**Search over pressure for a given lattice parameter c of InAgO2 (R-3m)**

For InAgO2 (R-3m), we look for the pressure at which the lattice parameter c equals 18.746 Å within a tolerance of 0.010 Å. The answer is found by running PET-OMAD-S calculations in UPET at several settings. Calculations in this data set can be run only at 0, 5, 10 and 20 GPa, and no intermediate settings are available.

The search begins at 0 GPa, where the result is 18.837 Å. The value so far was too high, and since pressure usually shortens the lattice parameters, the search moved to 10 GPa, which gave 18.681 Å. A linear estimate from the last two runs places the target near 5.8 GPa, so the next run is made at the nearest available setting, 5 GPa. It yields 18.746 Å. The result falls within the tolerance around the target 18.746 Å, which ended the search after three runs.